Which of 12 films with (100) faces has an electron affinity of 5.13 eV, within 0.10 eV? To find out, we calculate the electron affinity for one candidate after another with PBEsol in Quantum ESPRESSO 7.5.

Below is the band gap of every candidate as obtained in earlier calculations.

| candidate | crystal structure | film | band gap (eV) |
|---|---|---|---|
| NaN3(100) | C2/m | 8.9 Å | 4.08 |
| LiZnPS4(100) | I-4 | 14.3 Å | 2.51 |
| Pb4TeSe3(100) | C2/m | 21.4 Å | 0.48 |
| Si5Ge(100) | I-4m2 | 5.8 Å, H-capped | 1.37 |
| AlGa2AsP2(100) | I-4m2 | 5.9 Å | 0.20 |
| MgZnCdO3(100) | Imm2 | 8.3 Å | 1.00 |
| Sc3InN4(100) | I4/mmm | 4.5 Å | 1.38 |
| TiO2(100) | P4_2/mnm | 6.9 Å | 2.18 |
| TiSnO4(100) | I-4m2 | 7.7 Å | 2.74 |
| ZrO2(100) | C2/m | 6.3 Å | 4.40 |
| CaLaAlO4(100) | I4mm | 7.4 Å | 3.13 |
| ZnCl2(100) | Pna2_1 | 12.8 Å | 3.19 |

To pick candidates, we rely on what earlier results for films with (100) faces show: those with a larger band gap mostly have a smaller electron affinity. The first candidate is ZrO2(100), and its electron affinity comes out as 3.16 eV. Because the result is too low, we choose LiZnPS4(100) next, whose band gap of 2.51 eV is smaller. Its value is 3.75 eV. Below target. The next choice is Si5Ge(100), with a smaller band gap of 1.37 eV. Its result is 3.41 eV. Contrary to the rule of thumb, Si5Ge(100) takes us further from the target, which shows that the band gap alone does not decide the outcome. We carry on from here. Because the result is too low, we choose AlGa2AsP2(100) next, whose band gap of 0.20 eV is smaller. Its value is 5.09 eV. That matches the target of 5.13 eV closely enough, and this crystal is the one the search was after.